At which share of Zr replaced by Nb does the lattice parameter a of ZrN (rock salt) reach 4.59 Å, within 0.01 Å? We answer this with PBE calculations in Quantum ESPRESSO 7.5. The choice is limited to 0, 25, 50, 75 and 100 %, the only settings at which runs can be made.

The search begins at 50 %, which gives 4.51 Å. This is below the target, but one point does not give a direction. A second run at 25 % gives 4.55 Å.

Right direction, but not far enough. The next run, at 0 %, gives 4.59 Å. The result is within the tolerance, so no more runs are needed. The search took three runs.

The following table summarises each run in the order of calculation.

| share replaced (%) | a (Å) |
|---|---|
| 50 | 4.51 |
| 25 | 4.55 |
| 0 | 4.59 |